The task is to find the share of Br replaced by Cl that brings the band gap of CsPbBr3 (cubic perovskite) to 2.25 eV, within 0.02 eV. Each run is a calculation with HSE03 in VASP. All crystal structures had been optimized with PBE before the calculations. Runs are possible only at the settings 0, 33.3, 66.7 and 100 %.

Start with a run at 33.3 %. This gives 2.31 eV. The result is above the target. To learn which way the value moves, we run at 100 %. This gives 2.74 eV. Going that way made things worse. So we go the other way, to 0 %, and obtain 2.26 eV. The value matches the target within the tolerance. The search is complete after three runs.